We ask what share of Al replaced by In brings the lattice parameter a of Al (fcc) to 4.0482 Å, allowing a deviation of 0.0050 Å. The answer is sought through calculations with PET-MAD-S 1.6 in UPET 0.3.1. The calculations, however, can be carried out only at the settings 0, 3.7, 6.25 and 12.5 %, and the answer must therefore be sought among these values.

At 12.5 %, the starting point, the result is 4.0949 Å. The search began at an end of the available settings, where the result proved too high. With every remaining option on the opposite side, the natural next step was 6.25 %, and it produced 4.0472 Å. The result falls within the tolerance of the target, and the search is complete after two runs.